Using Quantum ESPRESSO with PBEsol, the search determines the biaxial strain in the (0001) plane at which the volume per atom of Zn6Cd2SeS7 (P3m1) equals 21.08 Å³, within a tolerance of 0.04 Å³. No runs can be made between the listed settings, which are -1.6, -0.8, 0, +0.8 and +1.6 %.

At 0 %, the starting point, the result is 20.84 Å³. The latest result is too low. The next setting is taken from the side indicated by the fact that stretching a crystal usually gives it more volume, so the search proceeds to +0.8 %, where the value is 21.09 Å³. This meets the target within the allowed tolerance, and the search ends with two runs in total.